Finding the biaxial strain in the (001) plane at which WO3 (P4/nmm) reaches a target density

Calculations with LDA in Quantum ESPRESSO are used to determine the biaxial strain in the (001) plane at which the density of WO3 (P4/nmm) equals 7.222 g/cm³, within a tolerance of 0.010 g/cm³. Only the settings -3, -2, -1 and 0 % can be used in the calculations.

The run at 0 % serves as a starting point and gives 7.056 g/cm³.

The value obtained so far is too low. Since stretching a crystal usually lowers its density, the next run uses -1 %, which gives 7.142 g/cm³.

According to a straight line through the last two points, the target lies at roughly -1.9 %. At -2 %, the nearest available setting, the value is 7.220 g/cm³.

With 7.220 g/cm³ at -2 %, the target is met.